## Selecting from crystals of space group P31m by estimated Vickers hardness

Among 10 crystals of space group P31m, one with an estimated Vickers hardness of 10.15 GPa (tolerance 0.50 GPa) is sought. Each candidate is calculated separately, SevenNet-l3i5 in SevenNet 0.13.0. Each candidate's formation energy is already known from earlier calculations, as listed below.

```
candidate   formation energy (eV/atom)
Si6GeSn5                         0.177
Si6Ge5Sn                         0.087
Al2Ga3InN6                      -0.720
Ga5InAs6                        -0.317
In6AsN5                          0.100
B6Sb3AsP2                        0.135
AlGa3In2N6                      -0.443
Al5GaN6                         -1.297
Si5SnC6                         -0.049
B6Sb3As2P                        0.187
```

In earlier results for crystals of space group P31m, formation energy and estimated Vickers hardness mostly move in opposite directions: a higher formation energy goes with a lower estimated Vickers hardness. The next candidate is chosen on that basis. First candidate: Si5SnC6, estimated Vickers hardness 17.93 GPa. To bring the value down, B6Sb3As2P is chosen for its higher formation energy (0.187 eV/atom). Result: 10.32 GPa. This crystal meets the target within the tolerance. The search stops here.